## Finding the biaxial strain in the (0001) plane at which SnS2 (P6_3mc) has the desired maximum zone-centre phonon frequency without LO shift

Calculations with rev-vdW-DF2, run in VASP, are used to find the biaxial strain in the (0001) plane that gives SnS2 (P6_3mc) a maximum zone-centre phonon frequency without LO shift of 336.9 cm⁻¹ within 1.0 cm⁻¹. The available settings are limited to -1, 0, +1 and +2 %, and no runs can be made at other values.

A first run is made at 0 %. It gives 344.0 cm⁻¹. Since the result lies above the target and the direction is not yet known, a second run is made at -1 %, giving 351.1 cm⁻¹. A straight line through the last two runs reaches the target at about +1.0 %. The nearest setting available is +1 %, which gives 336.9 cm⁻¹. This is within the tolerance, and the search ends here.